Search among 9 films with (100) faces that contain oxygen for an electron affinity of 5.31 eV, tolerance 0.10 eV. Each candidate run separately with LDA in VASP. Note on geometry. Relaxed earlier with PBEsol, a different method. Earlier calculations give the band gap of each candidate. They are listed below.

```
candidate       crystal structure    film  band gap (eV)
IrWO4(100)                P-42_1m   9.2 Å           0.22
GaInO3(100)                  C2/m  12.7 Å           1.78
NbAlO4(100)                  P2_1  14.6 Å           2.46
GeSnO4(100)                  Cmmm  12.9 Å           0.77
Y2TeO2(100)                I4/mmm   3.9 Å           1.18
SiO2(100)                P4_12_12  10.0 Å           2.13
Al2O3(100)                   C2/m  11.5 Å           4.37
La2AlGaO6(100)               I4/m  10.8 Å           3.24
ZrTiO4(100)                  C2/m  18.2 Å           2.96
```

Earlier results on films with (100) faces that contain oxygen: as the band gap rises, the electron affinity mostly falls. A larger band gap usually means a smaller electron affinity. This guides which candidate to try.

First calculation, ZrTiO4(100): 4.71 eV.

Too low a result points to a smaller band gap, and NbAlO4(100), at 2.46 eV, is calculated next, yielding 5.34 eV.

The crystal we looked for is found. The search ends.